Task: among 12 crystals that contain lutetium, find one with a minimum direct gap of 1.389 eV to within 0.100 eV. Candidates are calculated one after another with PBEsol in ABINIT 10.8.3. Here is the mean atomic mass for every candidate, known before the search:

```json
[
  {"candidate": "LiLuO2", "structure": "I4_1/amd", "mean atomic mass (u)": 53.48},
  {"candidate": "LuGaO3", "structure": "C2/m", "mean atomic mass (u)": 58.54},
  {"candidate": "LuBi2IO4", "structure": "P4/mmm", "mean atomic mass (u)": 97.98},
  {"candidate": "LuAgS2", "structure": "R-3m", "mean atomic mass (u)": 86.74},
  {"candidate": "LuSc2BiO6", "structure": "P4/mmm", "mean atomic mass (u)": 56.99},
  {"candidate": "LuAlO3", "structure": "I4/mcm", "mean atomic mass (u)": 49.99},
  {"candidate": "Lu2AsPO8", "structure": "I-4m2", "mean atomic mass (u)": 48.65},
  {"candidate": "LuBiO4", "structure": "C2/c", "mean atomic mass (u)": 74.66},
  {"candidate": "LuBi2BrO4", "structure": "P4/mmm", "mean atomic mass (u)": 92.10},
  {"candidate": "LuYAl2O6", "structure": "R32", "mean atomic mass (u)": 41.38},
  {"candidate": "K2LaLuTe4", "structure": "C2/m", "mean atomic mass (u)": 112.81},
  {"candidate": "LuAlO3", "structure": "P6_3/mmc", "mean atomic mass (u)": 49.99}
]
```

The choice is guided by earlier results for crystals that contain lutetium, where a higher mean atomic mass mostly came with a smaller minimum direct gap.

We started with LuAlO3 (I4/mcm). Its minimum direct gap comes out at 3.950 eV. Since the value exceeds the target, the next candidate is LuBi2BrO4, whose mean atomic mass is higher at 92.10 u. Its result is 1.518 eV. From a straight line through the last two results, we'd want a mean atomic mass near 94.33 u. LuBi2IO4 comes nearest (97.98 u) and gives 1.808 eV. Not what the rule of thumb predicted: LuBi2IO4 is further off. Mean atomic mass isn't everything here. On to the next. Since the value exceeds the target, the next candidate is K2LaLuTe4, whose mean atomic mass is higher at 112.81 u. Its result is 1.385 eV. This one fits 1.389 eV within the tolerance, so the search ends here after four runs.